We sought the biaxial strain in the (010) plane at which the volume per atom of YAl2GaN4 (Cmmm) reached 11.023 Å³ to within 0.030 Å³, using PBE calculations in VASP. The search was limited to the settings for which runs were possible, namely 0, +1.5, +3 and +4.5 %.

The first run, at 0 %, gave 10.520 Å³. So far the value had been too low. As stretching a crystal usually gives it more volume, the search continued at +3 %, where the result was 10.836 Å³. Following a straight line through the previous two runs to about +4.8 %, we ran at the nearest setting, +4.5 %, and obtained 11.023 Å³. This was within the tolerance, and the search ended after three runs.